Here we look for a biaxial strain in the (0001) plane that brings the volume per atom of ZnBeTeSe (P3m1) to 21.687 Å³. The tolerance is 0.030 Å³. The runs use PBEsol in ABINIT. The calculations can be done at -1.5, -1, -0.5 and 0 %. No other settings are available.

At 0 %, the first run gives 22.204 Å³. With the value too high, we look to what we know: stretching a crystal usually gives it more volume. This points to -1 %, which gives 21.868 Å³.

A straight line through the last two runs reaches the target at about -1.54 %. The nearest available setting is -1.5 %. It gives 21.684 Å³. That falls within the tolerance. We are done after three runs.